# Target mean nearest-neighbour distance for Cu6SiSn (Pmm2): search over strain along [010] under uniaxial stress

Goal: a mean nearest-neighbour distance of 2.5323 Å for Cu6SiSn (Pmm2), within 0.0005 Å, by varying the strain along [010] under uniaxial stress. All runs use PBEsol in VASP. Each run must use one of the following settings: -1.2, 0, +1.2 and +2.4 %.

The first run, at 0 %, gives 2.5309 Å. The current value is too low. Since stretching a crystal usually moves its atoms apart, the next run uses +2.4 %, which gives 2.5340 Å.

The last two runs give a linear estimate of about +1.1 %, so the next run is at +1.2 %, the nearest available setting. It gives 2.5336 Å. The target 2.5323 Å lies between the results for the neighbouring settings 0 % and +1.2 %, but neither is within the tolerance. The closest is +1.2 %, with 2.5336 Å. A straight line between the two results reaches the target at about +0.6 %.